## How the biaxial strain in the (001) plane must be set to reach the wanted minimum direct gap in MgS (rock salt)

Find the biaxial strain in the (001) plane that brings the minimum direct gap of MgS (rock salt) to 3.857 eV within 0.020 eV. Calculations use PBE in GPAW 26.7.0. The crystal structures had previously been relaxed with PBEsol. The available settings are -1, 0, +1 and +2 %. Runs cannot be performed anywhere else.

A first calculation at 0 % yields 3.772 eV.

The value is below the target. With a single run the direction is unknown, so we try +1 %, which gives 3.632 eV.

Linearly, the target would lie at about -0.6 %. The closest setting available is -1 %. It gives 3.844 eV.

The result agrees with the target of 3.857 eV within the tolerance, so no further runs are needed.